## Data for crystals that contain nitrogen: locating a given density

Calculations with AM05 in VASP are used to find, among 10 crystals that contain nitrogen, one whose density is 4.14 g/cm³ within 0.30 g/cm³. Candidates are taken one at a time.

For every candidate, the mean atomic mass is known in advance:

```
candidate  structure  mean atomic mass (u)
ScAlIn2N4         Cm                  44.7
TiN         P6_3/mmc                  30.9
RuWCN         P6_3mc                  77.7
ZrMoN2        P4/mmm                  53.8
TaMoN2          Pmm2                  76.2
TaNb2N3          R32                  68.1
WMoN2           Imm2                  77.0
ScAl2GaN4       P3m1                  28.1
Nb6C5N         P-31m                  52.6
Ba3N        P6_3/mcm                 106.5
```

For crystals that contain nitrogen, previous results indicate that the mean atomic mass and the density tend to rise together, a higher mean atomic mass mostly accompanying a higher density. The next candidate is chosen with this in mind.

First, WMoN2 is calculated, giving a density of 12.84 g/cm³.

The value is too high. A crystal with a lower mean atomic mass is taken next, ScAl2GaN4 (28.1 u), and gives 4.02 g/cm³.

Being within the tolerance, this crystal satisfies the search, and no further candidates are examined.